## Matching a target mean nearest-neighbour distance of WMoN2 (P-6m2) through adjustment of the biaxial strain in the (0001) plane

The aim is to determine the biaxial strain in the (0001) plane at which the mean nearest-neighbour distance of WMoN2 (P-6m2) reaches 2.1721 Å to within 0.0010 Å. The question is addressed through calculations with PBE in VASP. Runs were possible at -2, -1, 0, +1 and +2 % only, and the discussion below is confined to these settings.

At 0 %, the initial calculation yields a value of 2.1821 Å. At -2 %, the calculation gives 2.1694 Å. This setting was selected because the preceding value was too high and because stretching a crystal usually moves its atoms apart. The results at -2 % and 0 % lie on either side of the target. Accordingly, -1 % is calculated next, giving 2.1759 Å. The search ends without a setting that meets the tolerance. The settings -2 % and -1 % are adjacent, and their results enclose the target of 2.1721 Å, but both lie outside the permitted deviation. The closest result is that of -2 %, namely 2.1694 Å. Interpolating linearly between the two gives an estimate of about -1.6 %.